### Finding the biaxial strain in the (111) plane at which BN (zinc blende) reaches a given strain normal to the plane

We want to find the biaxial strain in the (111) plane that brings the strain normal to the plane of BN (zinc blende) to -0.32 %, with a tolerance of 0.03 %, using PBEsol calculations in GPAW. In this exercise the calculations can be carried out only at the settings -2, -1, +1 and +2 %, so the answer must be chosen from among these values.

At -2 %, the starting point, the result is 0.34 %. At this stage the value is too high. It is known that a crystal that is stretched in a plane usually gets thinner across it, and so the setting +1 % should bring the value closer to the target. The run gives -0.17 %.

A straight line through the last two runs reaches the target at about +1.9 %. The nearest available setting is +2 %, and it gives -0.33 %. So +2 % is the answer, with a value of -0.33 %, reached after three runs.